The work function is to be 3.90 eV, within 0.04 eV, for one of 11 films with (100) faces that contain phosphorus. Candidates are calculated singly with PBEsol, using VASP 6.6.1.

We begin with the mean nearest-neighbour distance of each candidate, known from earlier calculations.

| candidate | crystal structure | film | mean nearest-neighbour distance (Å) |
|---|---|---|---|
| W3BiP2(100) | – | 8 Å, Bi at the surface | 2.53 |
| CeRh2P2(100) | P4/nmm | 8.2 Å | 2.44 |
| Sr2SnBiP2(100) | – | 9 Å, Bi at the surface | 2.65 |
| NiSi2P3(100) | Imm2 | 7.0 Å | 2.20 |
| CrP2(100) | – | 7 Å, Cr at the surface | 2.30 |
| Mn2CoNiP2(100) | Pmn2_1 | 6.8 Å | 2.22 |
| Fe3NiP2(100) | Pmn2_1 | 5.3 Å | 2.21 |
| RuP2(100) | Pnnm | 10.2 Å | 2.25 |
| W3SbP2(100) | – | 8 Å, Sb at the surface | 2.51 |
| AlB2PN2(100) | Imm2 | 4.0 Å | 1.67 |
| GaRu2P(100) | P2_1 | 9.4 Å | 2.33 |

Earlier results suggest that, for films with (100) faces that contain phosphorus, a larger mean nearest-neighbour distance usually comes with a smaller work function, so we choose accordingly. Candidate 1 is RuP2(100), with a work function of 4.99 eV. Above target, so the next candidate has a larger mean nearest-neighbour distance. This is Sr2SnBiP2(100), at 2.65 Å, giving 3.69 eV. A straight line through the last two results puts the target at a mean nearest-neighbour distance of about 2.59 Å. Of those left, W3BiP2(100) is nearest (2.53 Å) and gives 4.41 eV. After three runs, the search ends without a match. The results and the guiding rule place the wanted mean nearest-neighbour distance between 2.53 Å and 2.65 Å, but no remaining candidate lies within these bounds. Closest was Sr2SnBiP2(100), with 3.69 eV.